Screening crystals that contain arsenic by minimum direct gap

This search goes through 15 crystals that contain arsenic looking for a minimum direct gap of 2.2 eV within 0.1 eV. The minimum direct gap of each candidate comes from a separate AM05 calculation in VASP 6.6.1. The structures used here were relaxed beforehand with PBEsol.

We already have the mean atomic mass of all candidates. Here it is:

```
candidate,structure,mean atomic mass (u)
AlIn4As3P2,I-4m2,77
AlAs,wurtzite,51
Ga4InAs2P3,R3m,64
GaAs,wurtzite,72
AlGa2In3As6,C2,80
Al2AsP,R3m,40
AlAs,zinc blende,51
Ga3As2P,P3m1,65
Ga3AlAs4,P3m1,67
AlGaIn2As2P2,Fmm2,67
YAlGa2As4,Pm,69
B3AsN2,I-4m2,23
Al2AsP,P3m1,40
AlAsN2O,Cc,29
AlGa4As3P2,I-4m2,59
```

Among crystals that contain arsenic, a higher mean atomic mass has mostly gone with a smaller minimum direct gap in earlier results, and the search uses this to choose candidates.

1. For GaAs, the first candidate, we get 0.4 eV.
2. That is too low, so we move to a crystal with a lower mean atomic mass: Al2AsP (R3m), at 40 u. It gives 2.2 eV.

This crystal meets the target within the tolerance. The search took two runs in total.